The question here is at which thickness of a film with (110) faces the net spin moment per atom of MnNi2 (I4/mmm) reaches 1.582 μB, within 0.006 μB. We'll answer it with PBE calculations in VASP 6.6.1. The runs are limited to 3.7, 5.6, 7.5 and 9.3 Å, with nothing in between.

At 3.7 Å, the result is 1.728 μB. Here the first run already used the outermost setting and landed too high. With only one side left to try, we take 5.6 Å, and the result is 1.636 μB. Good direction, so we keep going to 9.3 Å, which gives 1.585 μB. That lands inside the tolerance around the target of 1.582 μB, so we stop.